Calculations with PBE+D4, carried out in CP2K, were used to determine the biaxial strain in the (0001) plane at which the band gap of AlGa2In3P6 (P31m) equals 1.028 eV within 0.010 eV. All calculations start from structures previously relaxed with PBEsol. The search is restricted to the computed settings, namely -2, -1, 0, +1 and +2 %.

At 0 %, the initial calculation yields 1.008 eV. The value is lower than required. A second run, at +2 %, is needed to see which way it changes, and it gives 0.847 eV. The direction of the last step was wrong, so -1 % is tried next, with a result of 1.064 eV. For this entry no available setting is accepted. The target, 1.028 eV, falls between the results at -1 % and 0 %, two neighbouring settings, and neither is within the tolerance. The closest value, 1.008 eV, comes from 0 %. On a straight line between the two results the target corresponds to about -0.4 %.